For AlGa6InSb8 (F-43m), we seek the pressure at which the lattice parameter a equals 12.5756 Å within 0.0090 Å, using PBE calculations in CP2K 2026.2. For reference, the available settings are 0, 0.5, 1, 1.5 and 2 GPa, and no others.

We begin at 0.5 GPa, which gives 12.5332 Å.

A value that is too low calls for a change of setting, and pressure usually shortens the lattice parameters. The next choice is 0 GPa, with a result of 12.5800 Å.

This falls within the tolerance, so the search is complete.

Between the runs made, 12.5756 Å is reached at about 0.047 GPa, according to an interpolation.